The biaxial strain in the (001) plane that gives Mg6Te5Se (Cmmm) a chosen band gap

At which biaxial strain in the (001) plane does the band gap of Mg6Te5Se (Cmmm) come to 0.997 eV, within 0.006 eV? Calculations with r2SCAN in VASP answer this. Runs are possible at 0, +0.8, +1.6 and +2.4 % only.

The initial setting is 0 %, and the result is 1.060 eV.

The first result, from a setting at the end of the range, lies above the target. The remaining settings all lie on one side, and the search picks +1.6 % from them. This run returns 1.000 eV.

This result is close enough to 0.997 eV, and the search ends after two runs.